# The search for a specified volume per atom among crystals that contain tin

The task is to find, among 11 crystals that contain tin, a crystal whose volume per atom is 8.946 Å³, with a tolerance of 0.800 Å³. Each candidate is calculated in turn using PBE in Quantum ESPRESSO.

The table below gives the mean atomic mass of each candidate, which is known in advance.

```
candidate           mean atomic mass (u)
LiSn (P2/m)                         62.8
LiTlSnAs2 (P-4m2)                   96.0
MgNb2SnO8 (Amm2)                    38.1
Ag2SnPbI6 (P4/m)                   130.3
CuPdSn2 (Pnnm)                     101.8
Cu2ZnSnS4 (I-42m)                   54.9
Si3SnO8 (Pmmm)                      27.6
SiGe2Sn3 (P3m1)                     88.2
HfCd2SnO6 (P4/mmm)                  61.8
SnPb4Te4Se (R3m)                   153.7
SnPb (I-4m2)                       163.0
```

The choice is guided by earlier results for crystals that contain tin, in which those with a higher mean atomic mass mostly have a larger volume per atom as well.

The search begins with Cu2ZnSnS4, for which the calculation gives 20.470 Å³. The result is above the target. We therefore move to a lower mean atomic mass and take Si3SnO8 (27.6 u), which gives 9.191 Å³. The result fits the target, so this is the crystal in question. In all, two runs were made.